Goal: a static permittivity of 11.7 ± 0.1 for MgO (rock salt), by varying the biaxial strain in the (111) plane. Calculations: PBE, VASP. The calculations can be run at -1.6, -0.8, 0, +0.8 and +1.6 % and at no other setting.

A first run at 0 % yields 10.7. The value falls short of the target. A second run at +0.8 %, to find the direction, gives 11.2. The last two runs, joined by a straight line, point to about +1.60 %. At +1.6 %, the closest available, the result is 11.7. The target of 11.7 is met within the tolerance, and the search stops here.